# Which of the crystals of space group Cmmm has the maximum zone-centre phonon frequency without LO shift we want?

There are 13 crystals of space group Cmmm to choose from, and the target is a maximum zone-centre phonon frequency without LO shift of 322 cm⁻¹, within 20 cm⁻¹. Each candidate gets its own AM05 calculation in SIESTA.

The mean atomic mass of every candidate is already known and is listed below.

```
candidate   mean atomic mass (u)
WMo                          140
TiMo                          72
BaCd2S3                       76
WGeO4                         53
GeSnO4                        43
Ca3ZnF8                       28
ZnCd3Se4                      90
TiSnO4                        38
VSi                           40
ZrGeO4                        38
TiSi                          38
Mg3PbSe2S2                    63
HfSi                         103
```

For crystals of space group Cmmm, earlier calculations suggest that the maximum zone-centre phonon frequency without LO shift is mostly lower when the mean atomic mass is higher. The choice of candidates follows that trend. Starting with WMo, the calculation gives 255 cm⁻¹. Below the target, then. Next in line is HfSi, chosen for its lower mean atomic mass of 103 u, and it gives 322 cm⁻¹. This is the crystal the search was looking for, found after two runs.